The band gap of RbYCdN2 (P222) depends on the biaxial strain in the (100) plane. We look for the biaxial strain in the (100) plane that gives 0.39 eV, within 0.01 eV. For this we run vdW-DF calculations in SIESTA 5.4.2. The atomic positions and cells had already been relaxed with PBEsol. Only a fixed set of settings is available. These are -2.4, -1.2, 0, +1.2 and +2.4 %.

We begin with -2.4 %. This gives 0.49 eV. The first run sits at one end of the available settings. Its value is too high. Settings on one side remain to be tried. Next comes 0 %, with a result of 0.40 eV. This result matches 0.39 eV within the tolerance. So the search is complete.